Locating a crystal with a given formation energy among crystals that contain aluminium

Among 13 crystals that contain aluminium, which one has a formation energy of −0.70 eV/atom, to within 0.04 eV/atom? Each candidate is calculated in turn with LDA, using CP2K 2026.2.

Earlier calculations have already provided the volume per atom for all the candidates, which are listed here.

| candidate | volume per atom (Å³) |
|---|---|
| AlGa3P4 (Amm2) | 19.8 |
| Sc2Al2GaSb5 (Imm2) | 30.2 |
| Al7As2P3N2 (Cm) | 17.0 |
| Al2CuPSe2 (I-4m2) | 20.6 |
| AlIn3S4 (I-42m) | 22.5 |
| AlB2AsP2 (I-4m2) | 14.6 |
| GaAlAs2 (Cm) | 22.3 |
| ScAl2InN4 (P3m1) | 12.3 |
| Al4AsP3 (P3m1) | 20.6 |
| Al6GaBP8 (P1) | 18.7 |
| AlGaCdTe4 (I-4) | 30.9 |
| AlB4PN4 (Cm) | 11.2 |
| Sc3AlInN5 (R3m) | 10.6 |

Among crystals that contain aluminium, a larger volume per atom has mostly gone with a higher formation energy in earlier results. This helps us decide which candidate to try. For Sc2Al2GaSb5, the first candidate, the calculated formation energy is −0.26 eV/atom. Since the value is too high, we try AlIn3S4, whose volume per atom is smaller at 22.5 Å³. The result is −0.72 eV/atom. This is the crystal we were looking for, so the search stops here.